The task is to find the pressure at which Li2BiSbS4 (Pmma) has a volume per atom of 19.977 Å³, to within 0.020 Å³. The volume per atom is calculated with LDA in SIESTA. The available settings are 0, 0.5, 1 and 1.5 GPa, and no other values can be run.

At 0.5 GPa, the first calculation gives 20.125 Å³.

The value so far is too high. Since pressure lowers the volume per atom, the next setting to try is 1 GPa, which gives 19.986 Å³.

This meets the target of 19.977 Å³ within the tolerance, and the search ends.